# Finding the biaxial strain in the (10-10) plane at which AlGaIn2O6 (R3) reaches a target minimum direct gap

Here the biaxial strain in the (10-10) plane is varied until the calculated minimum direct gap of AlGaIn2O6 (R3) lies within 0.03 eV of 1.73 eV. All runs use PBE in SIESTA 5.4.2. These calculations start from structures relaxed in a preceding step with PBEsol. Calculations are limited to a fixed set of settings, namely 0, +1.5, +3 and +4.5 %.

A first calculation at +1.5 % yields 2.17 eV. Because the result is too high and one run cannot tell which way to go, 0 % is tried as a second setting, giving 2.34 eV. Drawing a straight line through the two most recent results puts the target near +5.4 %, so the next run uses the closest available setting, +4.5 %, and obtains 1.71 eV. The value is close enough to the target, and the workflow ends the search at this point.